**Which strain along [001] under uniaxial stress gives Ti3NbSi2Ge2 (Pmmm) the uniaxial stress I want**

Goal: a uniaxial stress of 2.02 GPa for Ti3NbSi2Ge2 (Pmmm), within 0.30 GPa, by adjusting the strain along [001] under uniaxial stress. Calculations: PET-OMAD-S, UPET. The only settings available for runs are -2, -1, +1 and +2 %.

Starting at +2 %, I get 2.98 GPa.

The result so far is too high. Since more stretching needs more tensile stress, I moved to +1 %, which gives 1.48 GPa.

The search ends without a match. The target of 2.02 GPa lies between the results for +1 % and +2 %, which are neighbouring settings, but neither is within the tolerance. The closest is +1 %, with 1.48 GPa. A straight line between the two results reaches the target at about +1.4 %.